At which strain along [111] under uniaxial stress does the volume per atom of HfN (rock salt) reach 11.67 Å³? A deviation of 0.01 Å³ is allowed. The runs use r2SCAN in GPAW 26.7.0. The settings at which a calculation may be performed are restricted to -1.2, 0, +1.2 and +2.4 %.

The first run is at 0 %. It gives 11.62 Å³.

So far the result was too low. It is known that stretching a crystal usually gives it more volume. That pointed to +1.2 % as the next setting. The run gave 11.67 Å³. The value is close enough to the target. No further runs are needed.